Among 11 crystals that contain yttrium, the aim was to find one with a minimum direct gap of 2.2 eV, within 0.1 eV. Each candidate was calculated separately with TPSS in VASP 6.6.1. Before these calculations, all structures had been relaxed with PBEsol. Before the search began, the mean atomic mass of each candidate was known. It is given below.

| candidate | structure | mean atomic mass (u) |
|---|---|---|
| LaYAl2O6 | Imm2 | 38 |
| KYCdN2 | P-4m2 | 54 |
| YNbO4 | P-4m2 | 41 |
| Y2ScGaN4 | R-3m | 44 |
| Ba2YNbO6 | P4/mmm | 55 |
| Sr2YVO6 | Fm-3m | 41 |
| Y2TaNbO8 | P2 | 48 |
| CsYCdN2 | P-4m2 | 72 |
| Y2GaBN4 | Pm | 39 |
| Ba2YGaS5 | Cmc2_1 | 66 |
| Y2ScAlO6 | R-3 | 35 |

Among crystals that contain yttrium, a higher mean atomic mass had mostly come with a smaller minimum direct gap in earlier results, so this trend was followed when picking candidates.

1. First, CsYCdN2 was calculated, giving a minimum direct gap of 1.4 eV.
2. To bring the value up, a candidate with a lower mean atomic mass was needed. The choice was Ba2YGaS5, at 66 u, and its result was 1.8 eV.
3. This was too low, so a crystal with a lower mean atomic mass was chosen next: Ba2YNbO6, whose mean atomic mass was 55 u. It gave 2.2 eV.

The result was within the tolerance, so this crystal was the one looked for.